The aim is to find, among 11 point defects in crystals that contain scandium, a crystal whose defect formation energy is within 0.200 eV of 2.381 eV. Each candidate is calculated in turn with PBE in the unnamed plane-wave code. Values of outward shift of the neighbours for all candidates, taken from earlier calculations, are as follows.

```
candidate     crystal structure                                                       defect  mean outward shift of neighbours (Å)
ScNbSi2                  Pmc2_1   Si vacancy (next to 4 Nb, 3 Sc and 2 Si), cell of 31 atoms                                 -0.03
Sc2AlGaO6                    R3                                 Al vacancy, cell of 39 atoms                                  0.25
Sc2Ta2GaAs                 F222                                 As vacancy, cell of 35 atoms                                 -0.03
YSc2Al3N6                    Cm                    N vacancy (site 1 of 6), cell of 23 atoms                                  0.00
ScInO3                 P6_3/mmc                                 In vacancy, cell of 29 atoms                                  1.20
ScAlGa6O12                   P1            Sc-on-Ga antisite (site 1 of 6), cell of 40 atoms                                  0.08
GdScSi2                    Amm2                   Si vacancy (site 2 of 2), cell of 27 atoms                                 -0.18
ScAl3Ga2N6                 C2/m                    N vacancy (site 2 of 2), cell of 35 atoms                                 -0.02
Sc2SeO2                  I4/mmm                                 Sc vacancy, cell of 44 atoms                                  0.13
Sc3BiTe3Se2S                  –  Se vacancy (next to 2 Bi and 4 Sc), sheet, cell of 19 atoms                                  0.00
Sc3AlN4                  I4/mmm          N vacancy (next to 1 Al and 5 Sc), cell of 31 atoms                                  0.06
```

Previous results for point defects in crystals that contain scandium link a larger outward shift of the neighbours mostly to a higher defect formation energy, and the choice is based on this.

The Al vacancy in Sc2AlGaO6 comes first and gives 11.339 eV.

A smaller outward shift of the neighbours should lower the result, so the Si vacancy in ScNbSi2 (-0.03 Å) is calculated next, giving 2.326 eV.

This is the crystal sought, and the search ends.